The question was which of 10 crystals that contain nitrogen would reach a shear modulus of 41 GPa, to within 7 GPa. To answer it, the shear modulus was calculated for one candidate after another with PET-OMAD-S, using UPET.

From earlier calculations, the formation energy of every candidate was already known. These values are listed below.

```
candidate   structure  formation energy (eV/atom)
Hf2Ru5N7         C2/m                     −0.2195
VW3N4           P-6m2                     −0.6156
GaSn2N       P6_3/mmc                      0.2550
Hf6NbC4N3         R3m                     −1.3277
Ta2Nb2VN5       P-6m2                     −1.3343
ZrHf2Si3N8         P1                     −1.2654
WMo5N6           C2/m                     −0.5885
GaIn3As3N        Pmm2                     −0.0658
ZrMoN2           R-3m                     −1.1316
LuScInN3         Imm2                     −1.1519
```

Among crystals that contain nitrogen, a higher formation energy had mostly come with a lower shear modulus in earlier results, so this trend was followed when picking candidates.

The first calculation was for GaSn2N, and the result was 21 GPa. This was too low, so a crystal with a lower formation energy was chosen next: GaIn3As3N, whose formation energy was −0.0658 eV/atom. It gave 30 GPa. A linear estimate from the last two results placed the target at a formation energy of about −0.4579 eV/atom. The nearest candidate left was WMo5N6 (−0.5885 eV/atom), which gave 203 GPa. A straight line through the last two results put the target at a formation energy of about −0.0990 eV/atom. Of the remaining candidates, Hf2Ru5N7 came closest, with −0.2195 eV/atom, and it gave 98 GPa. After four runs, the search ended without a match. Based on the results so far and the rule that guided the search, the wanted crystal should have had a formation energy between −0.2195 eV/atom and −0.0658 eV/atom, but none of the untried candidates fell in that range. The closest result was that of GaIn3As3N, at 30 GPa.